Question: at which share of Ti replaced by Zr does the band gap of HfTi3O8 (C2/m) come to 4.205 eV, within 0.090 eV? I answer it with PBE0 calculations in VASP 6.6.1. All structures had been relaxed with PBEsol first. The available settings are 0, 33.3, 66.7 and 100 %, and nothing in between.

I start at 66.7 %. It gives 4.888 eV.

The result is too high. With only one point I do not know which way to move, so I run 100 %: 6.094 eV.

A linear estimate gives about 48 %. I take 33.3 %, the nearest setting, and get 4.497 eV.

Right way, too small a step. I try 0 %, which gives 4.248 eV.

This is close enough to 4.205 eV. The search ends after four runs.